Tuning the maximum zone-centre phonon frequency without LO shift of Hf2SN2 (P6_3/mmc) by biaxial strain in the (0001) plane

At which biaxial strain in the (0001) plane does the maximum zone-centre phonon frequency without LO shift of Hf2SN2 (P6_3/mmc) reach 671.02 cm⁻¹, within 4.00 cm⁻¹? PET-OMat-S calculations in UPET answer this. Calculations are limited to the settings -4.5, -3, -1.5 and 0 %.

Starting point: 0 %, giving 615.07 cm⁻¹. An extreme setting was tried first. Its result falls short of the target, which leaves settings on one side only. Next: -1.5 %, with 639.40 cm⁻¹.

A straight line through the last two results points to roughly -3.4 %. We take -3 %, the nearest setting available, and get 670.05 cm⁻¹. That meets the target 671.02 cm⁻¹ within the tolerance. Search complete after three runs.